## Pressure and the density of TaC (rock salt)

I wanted to know at which pressure the density of TaC (rock salt) reaches 14.997 g/cm³, within 0.020 g/cm³. I answered this with calculations using LDA in VASP. I can only run the calculation at the following settings: 0, 2.5, 5 and 7.5 GPa.

I started at 0 GPa, which gives 14.796 g/cm³.

So far the value is too low. Since pressure raises the density, I moved to 2.5 GPa, which gives 14.898 g/cm³.

Drawing a straight line through the last two points puts the target at about 4.9 GPa. At 5 GPa, the closest available setting, the result is 14.998 g/cm³.

With this result the search is finished, after three runs in total.